## Screening crystals that contain niobium for a chosen longitudinal speed of sound

The target is a longitudinal speed of sound of 7.0 km/s, within 0.1 km/s. The candidates are 10 crystals that contain niobium. Each run uses PBEsol in the unnamed code on one candidate. The table shows the mean nearest-neighbour distance for each candidate. These values were obtained in earlier calculations.

| candidate | mean nearest-neighbour distance (Å) |
|---|---|
| Nb2VRe (P2/m) | 2.695 |
| Zr3Ti2NbN6 (C2/m) | 2.183 |
| TiNbGe (P-62m) | 2.594 |
| Sr2NbAlO6 (P4/mmm) | 2.076 |
| Nb3S4 (P6_3/m) | 2.463 |
| NbAl5Ir2 (I4/mmm) | 2.591 |
| NbMoSi (P-62m) | 2.548 |
| NbB2 (P6/mmm) | 2.001 |
| Ta2NbN3 (Amm2) | 2.209 |
| Zr2NbCN2 (P-3m1) | 2.254 |

The choice of candidates is guided by earlier results. For crystals that contain niobium, those with a larger mean nearest-neighbour distance mostly have a lower longitudinal speed of sound. A first calculation for TiNbGe yields a longitudinal speed of sound of 6.2 km/s. The value is below the target. The next candidate should have a smaller mean nearest-neighbour distance. NbMoSi has 2.548 Å, and it gives 7.0 km/s. The result matches the target of 7.0 km/s within the tolerance. The search ends with this crystal.